### Crystals of three elements: identification of a crystal with a target density

Among 13 crystals of three elements, one with a density of 3.3 g/cm³ (tolerance 0.3 g/cm³) is sought. Each candidate is calculated in turn at the PET-MAD-S 1.6 level in UPET 0.3.1.

Candidates and their known mean atomic masses:

```json
[
  {"candidate": "Ge4Te3S", "structure": "Pm-3m", "mean atomic mass (u)": 88.17},
  {"candidate": "In2Ag9Au", "structure": "Cmmm", "mean atomic mass (u)": 116.45},
  {"candidate": "SrCrO4", "structure": "P2_1/c", "mean atomic mass (u)": 33.94},
  {"candidate": "Y5Si3B", "structure": "P6_3/mcm", "mean atomic mass (u)": 59.96},
  {"candidate": "NbVC2", "structure": "R-3m", "mean atomic mass (u)": 41.97},
  {"candidate": "LaAlPb", "structure": "I4_1md", "mean atomic mass (u)": 124.36},
  {"candidate": "Cu3AsP", "structure": "Cmme", "mean atomic mass (u)": 59.31},
  {"candidate": "LaAl3Hg", "structure": "I4mm", "mean atomic mass (u)": 84.09},
  {"candidate": "LaInO3", "structure": "Pnma", "mean atomic mass (u)": 60.35},
  {"candidate": "Mg3NF3", "structure": "Pm-3m", "mean atomic mass (u)": 20.56},
  {"candidate": "Zr2RuB", "structure": "P6_3/mmc", "mean atomic mass (u)": 73.58},
  {"candidate": "Sn4Te3Se", "structure": "Pm-3m", "mean atomic mass (u)": 117.08},
  {"candidate": "W3Si5Ge", "structure": "Cm", "mean atomic mass (u)": 84.95}
]
```

Among crystals of three elements, a higher mean atomic mass has mostly been found together with a higher density in earlier results. This trend is used to select candidates.

1. First run: Y5Si3B, with a density of 4.4 g/cm³.
2. Too high. Moving to a lower mean atomic mass, the next run is SrCrO4 (mean atomic mass 33.94 u), with a result of 3.9 g/cm³.
3. The result exceeds the target. The next candidate has a lower mean atomic mass: Mg3NF3 (20.56 u), which gives 3.2 g/cm³.

This is the required crystal. The search is complete after three runs.